Which biaxial strain in the (001) plane gives MgZnO2 (P4/mmm) the strain normal to the plane we want

What biaxial strain in the (001) plane puts the strain normal to the plane of MgZnO2 (P4/mmm) at 1.51 %? Within 0.30 % is good enough. We try settings one by one with PET-OMat-S+D3(BJ) in UPET. We can't pick any setting we like. We can run at -3, -1.5, +1.5 and +3 %, and only there.

We start at +1.5 %. That gives -1.20 %. The last value was too low. We know a crystal that is stretched in a plane usually gets thinner across it. That tells us the side to search. -1.5 % is next, and it gives 1.37 %. That is inside the tolerance. We end the search after two runs.